Using Quantum ESPRESSO at the PBEsol level, we search for the pressure that brings the band gap of Si2GeO6 (C222) to 4.81 eV within 0.01 eV. We considered exclusively the values 0, 2, 4, 6 and 8 GPa.

The first run, at 0 GPa, gives 4.60 eV. Here the first setting, taken from one end of the range, gave too low a result. Consequently, the search moves to 4 GPa, which gives 4.75 eV. Next comes 6 GPa, the setting closest to the linear estimate of about 5.6 GPa. It gives 4.80 eV. This lies within the tolerance of the target, so the search ends after three runs.